Selenium-doped crystals that contain nitrogen: locating a target substitution energy

Problem: find one of 10 selenium-doped crystals that contain nitrogen with a substitution energy of 6.38 eV, allowing 0.20 eV. Calculations use PBE in Quantum ESPRESSO 7.5, one candidate at a time. The change in volume per atom of each candidate is known from earlier calculations and is listed below.

| candidate | crystal structure | defect | change in volume (%) |
|---|---|---|---|
| Al2PN | R-3m | Se-doped, cell of 28 atoms | 2.12 |
| Al4P3N | P-43m | Se-doped, cell of 32 atoms | 0.89 |
| Ga4P3N | P-43m | Se-doped, cell of 32 atoms | 4.68 |
| Nb2WCN2 | P3m1 | Se-doped, cell of 24 atoms | 4.86 |
| Ti2NbCN2 | P3m1 | Se-doped, cell of 24 atoms | 5.87 |
| ScAlN2 | R-3m | Se-doped, cell of 28 atoms | 6.37 |
| Sc4InN5 | C2/m | Se-doped, cell of 30 atoms | 4.94 |
| Si5GeN8 | Pm | Se-doped, cell of 28 atoms | 6.44 |
| GaInN2 | R3m | Se-doped, cell of 28 atoms | 5.82 |
| ZrNbN2 | P-3m1 | Se-doped, cell of 32 atoms | 4.37 |

Among selenium-doped crystals that contain nitrogen, a larger change in volume per atom mostly goes with a higher substitution energy, according to earlier results. The search uses this rule.

The first candidate is Se-doped Al2PN. Its substitution energy comes out as 0.36 eV. The result is below target, so a larger change in volume per atom is called for. Se-doped Si5GeN8 has 6.44 % and comes out at 6.35 eV. The search therefore ends with this crystal.